**Dependence of the formation energy of Al2AsP (Pmn2_1) on share of Al replaced by Ga**

Sought: the share of Al replaced by Ga that gives Al2AsP (Pmn2_1) a formation energy of −0.4648 eV/atom ± 0.0070 eV/atom. Method: PET-OMAD-S. Program: UPET. Calculations are available only at 0, 25, 50, 75 and 100 %.

At 100 %, the calculation yields −0.3542 eV/atom.

Run 1 was placed at a boundary setting and returned a value above the target. All remaining candidates lie on one side of it. The next run, at 75 %, returned −0.3906 eV/atom.

A straight line through the last two results puts the target near 24 %. At 25 %, the nearest setting available, the value is −0.4621 eV/atom.

The deviation from the target −0.4648 eV/atom is within the tolerance, so the search stops here.